The aim is to find which of 12 crystals of space group Im-3 that contain antimony has a maximum atomic spin moment of 1.89 μB, to within 0.07 μB. The maximum atomic spin moment is calculated with PBE in VASP, one candidate at a time. Earlier calculations provide the volume per atom of every candidate, as listed in the following table.

\begin{tabular}{lr}
\hline
candidate & volume per atom (Å³) \\
\hline
CaFe4Sb12 & 22.9 \\
BaFe4Sb12 & 23.3 \\
Co4SnSb12 & 22.9 \\
LaFe4Sb12 & 22.8 \\
FeSb3 & 24.1 \\
BaMn4Sb12 & 24.3 \\
KCr4Sb12 & 25.8 \\
NaFe4Sb12 & 22.9 \\
KCo4Sb12 & 22.9 \\
CaV4Sb12 & 26.3 \\
SrFe4Sb12 & 23.0 \\
LaCo4Sb12 & 23.0 \\
\hline
\end{tabular}

For crystals of space group Im-3 that contain antimony, previous results indicate that the volume per atom and the maximum atomic spin moment tend to rise together, a larger volume per atom mostly accompanying a larger maximum atomic spin moment. The next candidate is chosen with this in mind.

1. The first candidate is SrFe4Sb12, with a maximum atomic spin moment of 0.59 μB.
2. The value is too low. A crystal with a larger volume per atom is taken next, BaMn4Sb12 (24.3 Å³), and gives 1.87 μB.

The search ends with BaMn4Sb12, whose value of 1.87 μB meets the target of 1.89 μB.